This entry records a search over biaxial strain in the (0001) plane for Si3N4 (P6_3/m). The target is a minimum direct gap of 4.479 eV, within 0.008 eV, and each run is a PBE calculation in Quantum ESPRESSO 7.5. The crystal structures were relaxed beforehand with PBEsol, not with the method used here. The available runs cover -1, -0.5, 0, +0.5 and +1 % and nothing in between.

At -1 % the result is 4.432 eV. My first run used a setting at one end of the available range, and the value came out too low. That left only the settings on one side. I ran -0.5 % next, and it gave 4.479 eV. This result meets the target within the tolerance, and two runs were enough.